**Finding the biaxial strain in the (10-10) plane that gives Si4SnC5 (R3m) a target density**

Which biaxial strain in the (10-10) plane gives Si4SnC5 (R3m) a density of 4.097 g/cm³, to within 0.009 g/cm³? Runs with GFN1-xTB in tblite 0.8.0 settle the question. Only the settings -1.5, -0.75, 0, +0.75 and +1.5 % are available for runs.

You start at 0 % and obtain 4.149 g/cm³. So far the result is too high. We know that stretching a crystal usually lowers its density. This tells us which side to search, and the next run uses +0.75 %, which gives 4.103 g/cm³. The value is within the tolerance, and the search ends after two runs.